Here's the question. We have 12 crystals that contain selenium. Which one has a Debye temperature of 271 K, within 5 K? We calculate the Debye temperature with PBEsol in VASP, one candidate at a time. Here is what earlier calculations give for the volume per atom of each candidate.

<table>
<tr><th>candidate</th><th>volume per atom (Å³)</th></tr>
<tr><td>Be3CdSeS3 (R3m)</td><td>17.1</td></tr>
<tr><td>MgCd3Te2Se2 (P3m1)</td><td>30.9</td></tr>
<tr><td>Mg2Zn3SeS4 (R3m)</td><td>21.2</td></tr>
<tr><td>AlInSe2 (C2/c)</td><td>25.2</td></tr>
<tr><td>Mn4Se3S (P-43m)</td><td>23.4</td></tr>
<tr><td>K4SeS (P4/mmm)</td><td>34.9</td></tr>
<tr><td>MgZnSe2 (Cm)</td><td>24.3</td></tr>
<tr><td>Zn4TeSe2S (Pmm2)</td><td>22.9</td></tr>
<tr><td>CdPb3Se4 (R-3m)</td><td>26.8</td></tr>
<tr><td>Zn3CdTe3Se (Pmm2)</td><td>28.0</td></tr>
<tr><td>GeSn2Te2Se (P3m1)</td><td>27.8</td></tr>
<tr><td>Ba2TeSe (P4/mmm)</td><td>38.7</td></tr>
</table>

Here is a useful trend. Among crystals that contain selenium, when the volume per atom is larger, the Debye temperature is mostly lower. Earlier results show this. We follow it.

Let's begin with GeSn2Te2Se. We get 224 K. The value is too low, so we move to a smaller volume per atom. We take Mn4Se3S (23.4 Å³) and get 205 K. That's the wrong way for Mn4Se3S, even though the rule of thumb said otherwise. So the volume per atom isn't everything. The search goes on. To raise the result, a candidate with a smaller volume per atom is needed. Be3CdSeS3, at 17.1 Å³, gives 420 K. From the last two points, a straight line gives a volume per atom of roughly 21.5 Å³. Mg2Zn3SeS4 is closest among the rest, at 21.2 Å³. We get 317 K. Draw a straight line through the last two results. Target at a volume per atom of about 23.0 Å³. So we take Zn4TeSe2S, whose volume per atom is 22.9 Å³. That gives 274 K. Good. This is the crystal we wanted.